This entry records a search over strain along [110] under uniaxial stress for BeSe (zinc blende). The target is a density of 4.372 g/cm³, within 0.005 g/cm³, and each run is a PBEsol calculation in VASP 6.6.1. The available runs cover -2, -1, 0, +1 and +2 % and nothing in between.

Starting at 0 %, I obtain 4.317 g/cm³.

At this point the value was too low, and it is known that stretching a crystal usually lowers its density. Following that, I tried -1 %, which gave 4.343 g/cm³.

By a linear estimate from the last two runs, the target lies near -2.1 %. I run the closest available setting, -2 %, and get 4.369 g/cm³.

At -2 % I get 4.369 g/cm³, which meets the target of 4.372 g/cm³. In total I made three runs.

The table below gives every run, in the order in which I ran them.

| strain (%) | density (g/cm³) |
|---|---|
| 0 | 4.317 |
| -1 | 4.343 |
| -2 | 4.369 |